NbFeSb (half-Heusler): the shear strain between [001] and [110] that gives the wanted band gap

At which shear strain between [001] and [110] does the band gap of NbFeSb (half-Heusler) come to 0.501 eV, within 0.005 eV? This is determined with PBEsol in GPAW. Calculations are available for 0, +2.25, +4.5 and +6.75 % only.

Starting at 0 %, a value of 0.529 eV is obtained. Since the value at the extreme setting was already too high, the search is limited to the settings on one side. +4.5 % is tried next and gives 0.471 eV. From the last two runs, a straight line suggests about +2.2 %. The closest setting available is +2.25 %, which yields 0.502 eV. The target is thus met within the tolerance after three runs.